# Picking a crystal by its longitudinal speed of sound from crystals of space group Pmm2

Suppose we need a longitudinal speed of sound of 6.5 km/s, within 0.1 km/s, and have 10 crystals of space group Pmm2 to choose from. Using PBEsol in GPAW, we calculate the longitudinal speed of sound of one candidate after another.

We start from the mean nearest-neighbour distance values of the candidates, which come from earlier calculations:

| candidate | mean nearest-neighbour distance (Å) |
|---|---|
| SiGe2Pb | 2.52 |
| SnPbSeS | 2.86 |
| Mo2AsP | 2.46 |
| MgGeCS | 2.10 |
| Ga4SbAs3 | 2.49 |
| Al4SbAsP2 | 2.43 |
| ZnHgTeSe | 2.57 |
| Mg3CdTe3Se | 2.69 |
| Cd4Te3S | 2.66 |
| BaZr2PbO6 | 2.16 |

We can use a trend from earlier results: in crystals of space group Pmm2, a larger mean nearest-neighbour distance usually comes with a lower longitudinal speed of sound. Starting with ZnHgTeSe, we get a longitudinal speed of sound of 3.3 km/s. The result is below the target, so we move to a smaller mean nearest-neighbour distance. The crystal MgGeCS, at 2.10 Å, gives 6.5 km/s. This is the crystal we were looking for.